The band gap of crystals that contain tin and the search for a target value

Among 12 crystals that contain tin, we look for one whose band gap comes to 1.898 eV, with a tolerance of 0.200 eV. We compute the band gap candidate by candidate, using HSE06 in VASP 6.6.1. For the geometry, we rely on a prior relaxation with r2SCAN.

The following table gives the mean atomic mass for each candidate, which is known before the search.

| candidate | structure | mean atomic mass (u) |
|---|---|---|
| SrSnO3 | I4/mcm | 50.9 |
| MgSnBi2 | R3m | 140.2 |
| TiPtSn | half-Heusler | 120.6 |
| Cu4SiSn3P8 | C2 | 55.4 |
| Mg2GeSnAs2P2 | C2 | 56.5 |
| CdSnO3 | Pnma | 55.8 |
| CdCu2SnTe4 | Aem2 | 108.6 |
| Si2GeSnO8 | P3 | 31.3 |
| SiGeSnO6 | P2 | 35.0 |
| SnBi2Se4 | I-4m2 | 121.8 |
| ZrHfSnO6 | P3m1 | 53.8 |
| Si2Sn | I4_1/amd | 58.3 |

Earlier results show a trend for crystals that contain tin. When their mean atomic mass is higher, their band gap is mostly smaller, so I let this guide the choice. We start with CdSnO3, whose band gap comes out at 2.497 eV. Because the result is too high, we move to a higher mean atomic mass and choose Si2Sn (58.3 u). Its result is 0.616 eV. To raise the result, we look for a crystal with a lower mean atomic mass. Mg2GeSnAs2P2, at 56.5 u, gives 1.875 eV. This matches 1.898 eV within the tolerance, so the search ends here after three runs.